Goal: among 13 crystals that contain molybdenum, one with a maximum atomic spin moment of 1.97 μB, within 0.04 μB. The maximum atomic spin moment is calculated per candidate with r2SCAN in the unnamed plane-wave code. The table below lists the mean nearest-neighbour distance of each candidate from earlier calculations.

```
candidate  structure  mean nearest-neighbour distance (Å)
K3MoBr6        Fm-3m                                 2.92
Ba2NiMoO6      Fm-3m                                 2.13
Co9Mo          P-6m2                                 2.45
TaCrMoC3        P3m1                                 2.16
MoP2            Pa-3                                 2.30
NiMoO4          Cmcm                                 1.81
ZrTiMo2N4       P3m1                                 2.15
Rb3Mo2Cl9   P6_3/mmc                                 2.65
Sr2WMoO6       Fm-3m                                 2.13
Cs2NaMoF6      Fm-3m                                 2.31
CdMoF6           R-3                                 1.99
NbCo4Mo         C2/m                                 2.54
Au7Mo          Im-3m                                 2.85
```

For crystals that contain molybdenum, earlier results link a larger mean nearest-neighbour distance to a larger maximum atomic spin moment in most cases. The choice of candidates follows this rule.

For ZrTiMo2N4, the first candidate, the calculation gives 0.46 μB. The value is too low. K3MoBr6, with a larger mean nearest-neighbour distance of 2.92 Å, comes next and gives 2.18 μB. The last two results, joined by a straight line, point to a mean nearest-neighbour distance near 2.83 Å. Running Au7Mo, whose mean nearest-neighbour distance of 2.85 Å is the nearest among those left, gives 2.82 μB. The result for Au7Mo moved away from the target, against the rule of thumb. The mean nearest-neighbour distance is therefore not all that counts, and the search goes on. We need a lower value and therefore a smaller mean nearest-neighbour distance. The next candidate, Cs2NaMoF6 (2.31 Å), yields 1.72 μB. A straight line through the last two results puts the target at a mean nearest-neighbour distance of about 2.43 Å. Of those left, Co9Mo comes nearest (2.45 Å), and it gives 1.93 μB. With this result the target of 1.97 μB is met, and the search among the crystals is complete.